### Finding the biaxial strain in the (001) plane at which Zn3Hg2Te4Se (Imm2) reaches a target mean nearest-neighbour distance

Task: find the biaxial strain in the (001) plane that gave Zn3Hg2Te4Se (Imm2) a mean nearest-neighbour distance of 2.638 Å, to within 0.002 Å. The calculations were done with LDA in VASP. The available settings were -3, -1.5, 0, +1.5 and +3 %, and no calculations were made between or beyond them.

A first run was made at -3 %. It gave 2.597 Å. The result so far was too low. Since stretching a crystal usually moves its atoms apart, the next run used -1.5 %, which gave 2.607 Å. According to a straight line through the two latest points, the target lay near +3.1 %. A run at +3 %, as close to this as possible, gave 2.638 Å. This was within the tolerance of the target, and the search ended after three runs.